### Which of the point defects in crystals that contain tungsten has the wanted change in volume per atom

The question is which of 12 point defects in crystals that contain tungsten has a change in volume per atom of 2.07 %, within 0.10 %. The change in volume per atom is calculated with PBE+D3(BJ) in VASP 6.6.1, one candidate at a time.

For each candidate the distance to the site's neighbours is already known from earlier calculations, and these values are collected in the following table.

| candidate | crystal structure | defect | mean distance to neighbours (Å) |
|---|---|---|---|
| TaWTe2Se2 | P3m1 | As-doped, cell of 24 atoms | 2.610 |
| WMo3Se2S6 | Cm | Bi-doped, cell of 24 atoms | 2.689 |
| W2SnS6 | P3m1 | As-doped, cell of 36 atoms | 2.574 |
| W2TeSe3 | Pmn2_1 | 8.33% I | 2.788 |
| WMoTeS3 | P3m1 | 5.56% Bi | 2.866 |
| NbW2MoSe8 | Pmm2 | Ga-doped, cell of 24 atoms | 2.618 |
| WMo3TeS7 | P3m1 | Sb-doped, cell of 36 atoms | 2.821 |
| WSnSeS3 | P3m1 | As-doped, −1% biaxial strain in the (0001) plane, cell of 24 atoms | 2.582 |
| WS2 | P6_3/mmc | Cl-doped, cell of 24 atoms | 2.516 |
| W3MoTe2Se6 | P3m1 | Cl-doped, cell of 48 atoms | 2.501 |
| WMo3Se4S4 | P3m1 | Ta-doped, cell of 36 atoms | 2.554 |
| W4SeS7 | Cm | Cl-doped, cell of 24 atoms | 2.524 |

Earlier results for point defects in crystals that contain tungsten show that those with a larger distance to the site's neighbours mostly have a larger change in volume per atom, and this guides the choice of candidates.

1. The crystal As-doped W2SnS6 comes first, and its change in volume per atom turns out to be -0.68 %.
2. To bring the result up, a crystal with a larger distance to the site's neighbours is needed, and Bi-doped WMo3Se2S6, with a distance to the site's neighbours of 2.689 Å, gives 5.14 %.
3. Following a straight line through the last two results, the target should lie at a distance to the site's neighbours of about 2.628 Å. The nearest candidate still available is Ga-doped NbW2MoSe8, with 2.618 Å, and it gives 2.13 %.

This meets the target of 2.07 % within the tolerance, so this crystal is the match, after three runs.